## Screening crystals that contain aluminium for a target longitudinal speed of sound

Which of 12 crystals that contain aluminium reaches a longitudinal speed of sound of 6.60 km/s, within 0.10 km/s? To answer this, I computed the longitudinal speed of sound of one candidate at a time with SevenNet-0 in SevenNet. The candidates and their known mean atomic masses are shown in the table below.

```
candidate,structure,mean atomic mass (u)
Al2SeS,Pmn2_1,41
Al4AgPtRu2,R-3m,77
AlGaCdSe4,I-4,75
ZnAlGaSe4,I-4,68
Ba2TaAlO6,Fm-3m,58
ScAlCu2O4,P-3m1,33
LaScAlBiO6,R3,52
AlB5Sb6,Cm,68
YAlO3,P3m1,33
Al3Ga2P4N,Cm,36
Nb6AlIn,Pm-3,87
AlN,rock salt,20
```

Within crystals that contain aluminium, earlier calculations show that the longitudinal speed of sound mostly moves against the mean atomic mass, such that a higher mean atomic mass means a lower longitudinal speed of sound. The search followed this trend.

I began with ZnAlGaSe4 and found a longitudinal speed of sound of 3.76 km/s.

The value falls short of the target. I therefore chose a candidate with a lower mean atomic mass, namely Al3Ga2P4N (36 u), and obtained 6.51 km/s.

The crystal thus meets the criterion, and the search was complete after two runs.